This entry searches 10 crystals that contain silicon for a band gap of 0.70 eV within 0.06 eV. Each candidate is calculated in turn with rSCAN in VASP 6.6.1. Candidates listed with their known mean atomic mass:

```json
[
  {"candidate": "SiSn", "structure": "Iba2", "mean atomic mass (u)": 73.4},
  {"candidate": "Ti3Si5C8", "structure": "P-4", "mean atomic mass (u)": 23.8},
  {"candidate": "Hf3Si5C8", "structure": "P-4", "mean atomic mass (u)": 48.2},
  {"candidate": "ZnSiN2", "structure": "P3m1", "mean atomic mass (u)": 30.4},
  {"candidate": "Zr3Si5C8", "structure": "P-4", "mean atomic mass (u)": 31.9},
  {"candidate": "RuSi", "structure": "CsCl type", "mean atomic mass (u)": 64.6},
  {"candidate": "V2Si2O7", "structure": "Fd-3m", "mean atomic mass (u)": 24.5},
  {"candidate": "SiGeO4", "structure": "I-4", "mean atomic mass (u)": 27.5},
  {"candidate": "CoNi2PtSi2Ge2", "structure": "Pm", "mean atomic mass (u)": 71.6},
  {"candidate": "HfTi2Ni2Si3", "structure": "Pm", "mean atomic mass (u)": 59.5}
]
```

The candidates are crystals that contain silicon. Earlier results for crystals that contain silicon indicate that a higher mean atomic mass mostly comes with a smaller band gap, and this guides which candidate is tried.

V2Si2O7 comes first and gives 1.46 eV. The result exceeds the target. Next is Zr3Si5C8, whose mean atomic mass is higher at 31.9 u, and it gives 0.67 eV. This crystal is the one that was looked for. No further candidates are checked.